Dependence of the volume per atom of Si2GeO6 (C2) on biaxial strain in the (001) plane

This section determines the biaxial strain in the (001) plane at which the volume per atom of Si2GeO6 (C2) reaches 13.14 Å³, within 0.03 Å³. The question is answered by calculations with rigid-ion Morse in LAMMPS. Results can be obtained at -2.4, -1.6, -0.8 and 0 %, and at no other settings.

The search begins at -0.8 %, where the result is 13.54 Å³. It is known that stretching a crystal usually gives it more volume. As the value at this stage is too high, the search proceeds to -2.4 %, which gives 13.15 Å³. The value falls within the accepted tolerance, which brings the search to an end after two runs.